This section finds, by PBE calculations in CP2K, the biaxial strain in the (0001) plane at which the mean nearest-neighbour distance of Ge (P6_3/mmc) comes within 0.01 Å of 2.45 Å. Calculations are available only at -4.5, -3, -1.5 and 0 %.

An initial calculation at -1.5 % gives 2.47 Å. It is known that stretching a crystal usually moves its atoms apart. As the value so far is too high, the search continued with -4.5 %. The result was 2.42 Å. A straight line through the last two results puts the target near -2.7 %. At -3 %, the nearest setting available, the value is 2.45 Å. This is within the tolerance of the target, and the search ends.